Tuning the minimum direct gap of YScAl2N4 (Pmm2) by strain along [100] under uniaxial stress

For YScAl2N4 (Pmm2), the strain along [100] under uniaxial stress is sought that gives a minimum direct gap of 0.773 eV to within 0.008 eV. Each setting is evaluated with PBEsol in Quantum ESPRESSO. Calculations are available only at -4.5, -3, -1.5 and 0 %, so the question can be answered only for these settings.

For the first run, at 0 %, the value obtained is 0.871 eV. Because the opening run at the extreme end of the range already produced a value above the target, the search could move in one direction only. At -1.5 % the result was 0.827 eV.

A straight line through the last two runs reaches the target at about -3.3 %. The nearest available setting is -3 %, which gives 0.773 eV. In total three runs were needed, as this result falls within the tolerance.

Listed in the table that follows are all of the runs discussed above, from first to last.

| strain (%) | minimum direct gap (eV) |
|---|---|
| 0 | 0.871 |
| -1.5 | 0.827 |
| -3 | 0.773 |